In this example we ask which of 13 point defects in crystals that contain sulfur has a change in volume per atom of 2.203 %, within 0.100 %. The change in volume per atom is calculated for one candidate at a time, using PBE+D3(BJ) in GPAW.

The table below lists the distance to the site's neighbours of each candidate, as known from earlier calculations.

| candidate | crystal structure | defect | mean distance to neighbours (Å) |
|---|---|---|---|
| GaInSeS | Cm | Sb-doped, cell of 36 atoms | 2.807 |
| TiS2 | CdI2 type | Ta-doped, cell of 27 atoms | 2.439 |
| TaInSe2S2 | Pm | Sn-doped, cell of 24 atoms | 2.643 |
| BiSI | Pnma | Se-doped, cell of 24 atoms | 2.814 |
| Al4TeSeS2 | P3m1 | I-doped, +1.5% biaxial strain in the (0001) plane, cell of 32 atoms | 2.870 |
| Ga8Te3Se4S | P3m1 | Al-doped, cell of 48 atoms | 2.397 |
| Mo2TeSeS2 | P3m1 | Nb-doped, −3% biaxial strain in the (0001) plane, cell of 24 atoms | 2.400 |
| Hf2SeS3 | P3m1 | Sb-doped, cell of 24 atoms | 2.923 |
| Mo4Se5S3 | P3m1 | P-doped, cell of 36 atoms | 2.441 |
| ZrHfSnS6 | P3m1 | Bi-doped, cell of 36 atoms | 2.998 |
| W4Se3S5 | Pm | 25% In | 2.635 |
| WMoSeS3 | P3m1 | 11.1% Bi | 2.653 |
| ZrTiS4 | P-3m1 | P-doped, cell of 24 atoms | 2.579 |

Earlier results for point defects in crystals that contain sulfur show that those with a larger distance to the site's neighbours mostly have a larger change in volume per atom. We use this trend to guide our choice.

1. We begin with Sb-doped GaInSeS. Its change in volume per atom comes out as 1.275 %.
2. Because this is too low, the next run is for I-doped Al4TeSeS2, a crystal with a larger distance to the site's neighbours (2.870 Å). It yields 1.403 %.
3. The result falls short of the target. Following the rule of thumb, we move to a larger distance to the site's neighbours and calculate Sb-doped Hf2SeS3, whose distance to the site's neighbours is 2.923 Å. The result is 1.043 %.
4. Contrary to the rule of thumb, Sb-doped Hf2SeS3 moves the result away from the target. We should keep in mind that other factors besides the distance to the site's neighbours play a part. Since the value is too low, the next candidate should have a larger distance to the site's neighbours. We take Bi-doped ZrHfSnS6 (2.998 Å) and find 2.109 %.

This crystal meets the target within the tolerance, which concludes the search.